Calculations with PBEsol in GPAW were used to find the biaxial strain in the (001) plane at which SnSiO4 (Cmmm) has a minimum direct gap of 2.03 eV, within 0.02 eV. The settings at which runs are possible are limited to 0, +0.8, +1.6 and +2.4 %.

The search was started at 0 %, where 2.14 eV was obtained. Since the first run already used an extreme setting and its value came out too high, the search could only continue in one direction. The next run was made at +0.8 %, which gave 2.02 eV. This lies within the tolerance, and the search was stopped after two runs.